### How we set the strain normal to the plane of Cu2HgGeS4 (I-42m) by changing the biaxial strain in the (100) plane

We used the unnamed code with r2SCAN+D3(BJ)-ATM+SOC to work out which biaxial strain in the (100) plane gave Cu2HgGeS4 (I-42m) a strain normal to the plane of -2.78 %, allowing 0.30 % either way. Only the settings -2, -1, +1 and +2 % are admissible for the calculations.

At -2 %, the starting point, the calculation gave 2.61 %. Since a crystal that is stretched in a plane usually gets thinner across it, and our value was too high, we went to +1 % next. It came out at -1.29 %. A straight line through the last two runs reached the target at about +2.1 %. The nearest setting available was +2 %, and it gave -2.60 %. So we had hit the target within the tolerance and stopped.

The table below lists every run described above, in the order they were made.

| strain (%) | normal strain (%) |
|---|---|
| -2 | 2.61 |
| 1 | -1.29 |
| 2 | -2.60 |